### Finding the biaxial strain in the (110) plane at which CdSe (zinc blende) reaches a target density

The aim is the biaxial strain in the (110) plane at which CdSe (zinc blende) has a density of 5.878 g/cm³, to within 0.008 g/cm³. Calculations use LDA in CP2K 2026.2. The available settings are -3, -2, -1 and 0 %. No other setting can be run.

The first run, at 0 %, gives 5.771 g/cm³. It is known that stretching a crystal usually lowers its density. Because the current value is too low, the next run used −1 % and obtained 5.827 g/cm³.

Drawing a straight line through the last two results puts the target near −1.9 %. The run at −2 %, the nearest setting, gives 5.883 g/cm³. This is within the tolerance. The search is complete after three runs.